## Adjusting the strain along [001] under uniaxial stress to set the volume per atom of Ge3SnO8 (Cmmm)

At which strain along [001] under uniaxial stress does the volume per atom of Ge3SnO8 (Cmmm) reach 9.898 Å³, within 0.007 Å³? Calculations with PET-MAD-S 1.6 in UPET answer this. Only a discrete set of settings can be examined here, namely -4.5, -3, -1.5 and 0 %.

We begin at 0 % and obtain 9.992 Å³. It helps here to recall that stretching a crystal usually gives it more volume. The value obtained so far is too high, so the next run uses −3 %, on the side this indicates, and yields 9.900 Å³. With this result inside the tolerance, the search is complete. It took two runs.